At which strain along [001] under uniaxial stress does the volume per atom of Al2SiO5 (P-1) reach 9.111 Å³, within 0.010 Å³? This section answers the question with PBEsol calculations in VASP. Calculations are available only at -3, -1.5, 0, +1.5 and +3 %.

The search starts at 0 %, where the result is 9.250 Å³. So far the value is too high. It is known that stretching a crystal usually gives it more volume. The next run accordingly used -3 % and obtained 9.112 Å³. With this result inside the tolerance, the search is complete.